**How the biaxial strain in the (0001) plane sets the volume per atom of CuAu2 (P-3m1)**

Here we want to know what biaxial strain in the (0001) plane brings the volume per atom of CuAu2 (P-3m1) to 16.51 Å³, within a tolerance of 0.01 Å³. Each step is a calculation with SevenNet-l3i5 using SevenNet. In this tutorial, the only settings we can run are -0.75, 0, +0.75 and +1.5 %.

As a first run, we take 0 %. This gives 16.35 Å³.

So far the value is too low. Since stretching a crystal usually gives it more volume, the next setting should lie on the side this points to, so we try +1.5 %. It gives 16.52 Å³.

That is within the tolerance of the target, so the search is finished.